### Finding the strain along [110] under uniaxial stress at which SiO2 (rutile) reaches a target band gap

To locate the strain along [110] under uniaxial stress at which SiO2 (rutile) attains a band gap of 5.43 eV within 0.01 eV, we performed PBEsol calculations in FLEUR at several settings. Only the settings -3.6, -2.4, -1.2 and 0 % are admissible in the runs, which means that the search proceeds over these values alone.

A first calculation at 0 % gives a value of 5.32 eV.

With the first run placed at the outermost setting and its result below the target, every remaining candidate lies on one side. The next step is -2.4 %, and it gives 5.51 eV.

Drawing a straight line through the two most recent results, we estimate that the target is reached near -1.4 %. We therefore run at -1.2 %, the closest available setting, and obtain 5.43 eV.

Since this falls inside the tolerance, the search ends, after three runs in total.